Which of 9 crystals of space group R-3m has a degree of spin polarisation near the Fermi level of 68 %, within 3 %? The degree of spin polarisation near the Fermi level is calculated with WC in GPAW, one candidate at a time. A relaxation with PBEsol preceded these calculations and provided the crystal structures. For each candidate, the mean atomic mass is known in advance. It is listed here.

| candidate | mean atomic mass (u) |
|---|---|
| Ga2CuPt4Re | 146.19 |
| CoNi | 58.81 |
| MnGa2Pt4Re | 145.11 |
| LiNiO2 | 24.41 |
| CrMoN2 | 43.99 |
| CoRh | 80.92 |
| MnZnTe2 | 93.88 |
| CoNiPt4Ru2 | 137.51 |
| AlCo4Ni2Pt | 71.90 |

Earlier calculations on crystals of space group R-3m show that the degree of spin polarisation near the Fermi level mostly decreases as the mean atomic mass increases. This rule, which we apply only to crystals of space group R-3m, guides the choice.

We start with LiNiO2. The calculation gives 100 %. This is too high, so we turn to a crystal with a higher mean atomic mass: CoNi, with 58.81 u. It gives 70 %. That matches the target of 68 %, and the search is complete.